Our question concerns HfTeSe (C2/m): what pressure brings its lattice parameter b to 3.800 Å, give or take 0.007 Å? To find out, we run SCAN+rVV10 calculations in VASP. You are limited to the settings 0, 2, 4 and 6 GPa, and no runs can be made at values in between.

Our first run is at 6 GPa, and it comes out at 3.706 Å. Since the value is too low and pressure usually shortens the lattice parameters, there is no need to test settings on the other side. The next run, at 2 GPa, produces 3.799 Å. Since the value now falls within the tolerance, no further runs are needed, and the search finishes after two runs.